Crystals that contain arsenic with a desired minimum optical phonon frequency

LDA calculations in CP2K 2026.2, one candidate at a time, are used to find which of 8 crystals that contain arsenic reaches a minimum optical phonon frequency of 56 cm⁻¹ within 2 cm⁻¹. Each candidate's volume per atom, taken from earlier calculations, is listed in the table.

```
candidate   structure  volume per atom (Å³)
Al4As3P           R3m                 21.72
LaAlAsP          P3m1                 27.49
Al2GaBiAs2       P3m1                 24.96
CsKCa2As2        Pmmm                 35.79
In2AsP           P3m1                 26.23
Al2GaAs2P       I-4m2                 21.48
Al3GaSbAs3        R3m                 23.75
AlGa2As3         Imm2                 22.25
```

The choice is guided by earlier results for crystals that contain arsenic: those with a larger volume per atom mostly have a lower minimum optical phonon frequency. We start with LaAlAsP, whose minimum optical phonon frequency comes out as 27 cm⁻¹. The result falls short of the target. Next is Al2GaAs2P, with a smaller volume per atom of 21.48 Å³, which yields 81 cm⁻¹. The linear estimate is a volume per atom of about 24.26 Å³. Al3GaSbAs3, whose volume per atom is 23.75 Å³, comes nearest and gives 45 cm⁻¹. Joining the last two results by a straight line gives a volume per atom of about 23.06 Å³ for the target. AlGa2As3, with 22.25 Å³, is nearest and gives 76 cm⁻¹. No untried candidate has a volume per atom between 22.25 Å³ and 23.75 Å³, the interval implied by the results so far and by the rule guiding the search. The search therefore ends without a match. The closest result is 45 cm⁻¹, for Al3GaSbAs3.